The aim was to find the pressure for which the change in volume per atom of Si3Sn2Pb2C3 (R3m) equals -11.309 % to within 0.500 %. To this end, PET-OMat-S calculations were run with UPET 0.3.1. For this search, computations are limited to the settings 4, 8, 12 and 16 GPa.

Initially, 16 GPa was used, and -14.116 % was obtained.

A value below the target was obtained in the first run, which used a setting at one end of the range. The search is therefore continued on the one remaining side, with 12 GPa. The result is -11.594 %. This lies within the tolerance, and the search is ended.